**Determination of the strain along [0001] under uniaxial stress required for a target volume per atom in Al3GaS6 (R3)**

The strain along [0001] under uniaxial stress at which the volume per atom of Al3GaS6 (R3) reaches 17.723 Å³, within 0.010 Å³, was determined from WC calculations performed with SIESTA. Only the settings 0, +0.75, +1.5 and +2.25 % could be sampled in the calculations.

A value of 17.656 Å³ resulted from the initial run at 0 %. The value obtained so far was too low. Since stretching a crystal usually gives it more volume, the search moved to +0.75 %, which gave 17.728 Å³. With this value, the target is reproduced within the tolerance, and the search was terminated. Interpolation between the runs places a value of exactly 17.723 Å³ at about +0.698 %.